The candidates are 8 crystals that contain zirconium, and the target is a Debye temperature of 370.00 K, within 5.00 K. Calculations with rigid-ion Morse in LAMMPS 22 Jul 2025 treat them one at a time. The table gives the known mean atomic mass of every candidate.

```
candidate,structure,mean atomic mass (u)
Mg4ZrTiO8,C2/m,26.0
ZrAl2O5,Cmcm,28.1
Ba3Zr2SnO9,P-3m1,57.1
ZrGeO4,P4/nbm,38.0
Ba4ZrSnO8,C2/m,63.4
ZrO2,fluorite,41.1
BaSrZrTiO6,F-43m,46.0
Ba3ZrSn2O9,Cmmm,59.0
```

Within crystals that contain zirconium, those with a higher mean atomic mass have mostly shown a lower Debye temperature in earlier results, and the selection follows this rule. Calculation starts with Ba3ZrSn2O9, whose Debye temperature comes out at 509.92 K. With the result above the target, the search moves to a higher mean atomic mass and takes Ba4ZrSnO8 (63.4 u), which gives 371.87 K. This crystal is the one sought, which ends the search after two runs.